Target: a formation energy of -0.757 eV/atom, within 0.020 eV/atom, among 12 crystals of space group P3m1. Each candidate is calculated in turn with PBE+D3(BJ) in GPAW 26.7.0.

Earlier calculations give the following values of volume per atom for the candidates.

```
candidate   volume per atom (Å³)
ReMo2SeS5                   17.5
HfVPtSe6                    21.4
ZnIn2Ag2S5                  24.3
Al2Ag2Se3S                  23.7
CuI                         25.8
NbWMo2Se8                   20.0
ReW3Se7S                    19.3
GaInBi2                     35.0
Bi6TeSe5                    29.8
W2TeSe3                     20.8
NbWTe2SeS                   21.8
TiAlO3                      10.8
```

The choice was guided by earlier results for crystals of space group P3m1: where the volume per atom is larger, the formation energy is mostly higher as well.

1. For GaInBi2, taken first, the formation energy is 0.091 eV/atom.
2. The value lies above the target. A smaller volume per atom is therefore sought, and CuI, at 25.8 Å³, gives -0.300 eV/atom.
3. A linear estimate from the last two results places the target near a volume per atom of 15.0 Å³. The closest remaining candidate, ReMo2SeS5 at 17.5 Å³, gives -0.747 eV/atom.

With this, a crystal matching the target of -0.757 eV/atom is identified. The search ends here.